We want the minimum direct gap of Mg4CBr4 (I4/mmm) at 1.90 eV, within 0.02 eV, and need the pressure that gets us there. Method: HSE06@PBE, program: GPAW. The crystal structures were relaxed beforehand with r2SCAN. The available settings are limited to 0, 1.5, 3 and 6 GPa, and the answer must be sought among these.

Run 1 at 0 GPa gives 1.78 eV.

First run was at the edge of the available settings, and the value fell short. That leaves only settings on one side to try. Running 3 GPa next: 1.98 eV.

A straight line through the last two runs hits the target at about 1.8 GPa. The nearest available setting is 1.5 GPa, which gives 1.89 eV.

This falls within the tolerance of the target, and the search ends after three runs.